The question is at which pressure the band gap of WMoS4 (P-6m2) reaches 0.72 eV, within 0.01 eV. Calculations with PBE+D3(BJ) in GPAW provide the answer. Calculations are available only at 0, 0.5, 1 and 1.5 GPa, so the search is confined to these settings.

Starting at 0 GPa, the calculation gives 0.79 eV. With the first run placed at one end of the range of settings and its result too high, the remaining candidates all lay on one side, and the following run, at 1 GPa, gave 0.72 eV. This is close enough to the target of 0.72 eV, and the search ended after two runs.